Using PBE in VASP, we work through 11 films with (100) faces that contain germanium, one at a time, in search of a work function of 4.13 eV within 0.02 eV.

Earlier calculations give the mean nearest-neighbour distance of each candidate, as the following table lists.

```
candidate	crystal structure	film	mean nearest-neighbour distance (Å)
CoGe(100)	–	11 Å, Co at the surface	2.36
Co2SiGe(100)	P2_1	9.1 Å	2.33
GeSn(100)	–	11 Å, Sn at the surface	2.76
ScAuGe(100)	P4/nmm	7.1 Å	2.72
Ge2SnSb3(100)	–	9 Å, Ge at the surface	3.00
NiPtSiGe(100)	Pmn2_1	5.4 Å	2.35
Pd4Si3Ge(100)	–	11 Å, Ge at the surface	2.47
DyFe2Ge2(100)	I4/mmm	4.0 Å	2.49
Pt2SiGe(100)	Pmn2_1	7.3 Å	2.42
CoNiSiGe(100)	P2_1	9.2 Å	2.30
HfTiSi2Ge2(100)	C2	8.8 Å	2.60
```

Earlier results establish a rule that holds for films with (100) faces that contain germanium: as the mean nearest-neighbour distance rises, the work function mostly falls. This rule steers the search. We begin with HfTiSi2Ge2(100), which gives 4.07 eV. This is too low, so we turn to a crystal with a smaller mean nearest-neighbour distance: Pd4Si3Ge(100), with 2.47 Å, which gives 4.66 eV. The result is too high. A larger mean nearest-neighbour distance points to DyFe2Ge2(100), with 2.49 Å, and the calculation gives 4.12 eV. This crystal meets the target of 4.13 eV, and the search stops.